Among 9 crystals that contain cadmium, we look for a maximum zone-centre phonon frequency without LO shift of 128.93 cm⁻¹ within 8.00 cm⁻¹, running CHGNet 0.3.0+D3(BJ) calculations in the chgnet package for one candidate at a time.

Each candidate comes with a known mean atomic mass, listed below.

| candidate | structure | mean atomic mass (u) |
|---|---|---|
| CdHgS2 | P-4m2 | 94.28 |
| Cd2SeS | P3m1 | 83.96 |
| CdTe | zinc blende | 120.00 |
| Cd2TeSe | P-4m2 | 107.85 |
| Mg2CdN2 | P-3m1 | 37.81 |
| ZnCdSeS | P3m1 | 72.21 |
| Cd2SeS | P-4m2 | 83.96 |
| CdSnO2 | P4mm | 65.78 |
| CdZnS2 | P3m1 | 60.48 |

For crystals that contain cadmium, earlier results show that the maximum zone-centre phonon frequency without LO shift mostly falls as the mean atomic mass rises, with a higher mean atomic mass giving a lower maximum zone-centre phonon frequency without LO shift. This steers the search.

1. The search begins with CdTe. Its maximum zone-centre phonon frequency without LO shift is 115.11 cm⁻¹.
2. To bring the value up, we take Cd2TeSe, a crystal with a lower mean atomic mass of 107.85 u. The result is 130.86 cm⁻¹.

This crystal meets the criterion, and the search closes.